The aim is to find, among 9 crystals of space group Pnma, one with a band gap on the k-point mesh of 2.86 eV (tolerance 0.10 eV). Candidates are calculated one by one using PBE+U in VASP 6.6.1. Gaps under 0.1 eV are given as zero.

Values of volume per atom from earlier calculations are listed for every candidate below.

| candidate | volume per atom (Å³) |
|---|---|
| EuMnAl2Ga | 19.79 |
| GdAgSiO4 | 14.45 |
| ZnCrGeO4 | 12.15 |
| CoSO4 | 11.81 |
| GdIrGe | 19.44 |
| MgFeGeO4 | 11.68 |
| LiNiNO4 | 11.83 |
| HfMnO3 | 11.97 |
| PrFeO3 | 12.33 |

The choice was guided by earlier results for crystals of space group Pnma: where the volume per atom is larger, the band gap on the k-point mesh is mostly smaller.

GdIrGe is calculated first and gives 0.00 eV. Too low. Moving to a smaller volume per atom, the search takes PrFeO3, at 12.33 Å³, which returns 2.86 eV. This crystal meets the target within the tolerance, and the search finished after two runs.